Candidates: 12 films that contain gallium. Target surface energy: 0.844 J/m², within 0.060 J/m². Method: SevenNet-l3i5 in SevenNet 0.13.0, one candidate at a time.

The table lists the mean nearest-neighbour distance for each candidate. The values come from earlier calculations.

```
candidate,crystal structure,film,mean nearest-neighbour distance (Å)
GaInSb2(11-20),P3m1,4.5 Å,2.70
Al4GaCo5(110),P4/mmm,6.0 Å,2.43
AlGa2P3(100),I-4m2,7.7 Å,2.34
AlGaSbAs(11-20),P3m1,4.2 Å,2.48
GaAlN2(11-20),P3m1,9.5 Å,1.88
Ga2O3(0001),R-3c,9.1 Å,1.90
Li2AlGa2As(11-20),P3m1,8.5 Å,2.62
Ga2In2SbAs3(010),Cm,10.6 Å,2.56
GaMo4Se8(001),F-43m,10.1 Å,2.47
AlGaO3(0001),R-3,17.7 Å,1.88
Ga4InSb5(11-20),R3m,6.7 Å,2.67
AlGaCu2O4(11-20),P-3m1,7.3 Å,1.86
```

The choice is guided by earlier results for films that contain gallium. There, a larger mean nearest-neighbour distance usually means a lower surface energy.

The opening candidate, AlGaCu2O4(11-20), yields 1.020 J/m².

Too high. Ga2O3(0001), with a larger mean nearest-neighbour distance of 1.90 Å, comes next. It yields 0.846 J/m².

The result matches 0.844 J/m². This crystal is the answer.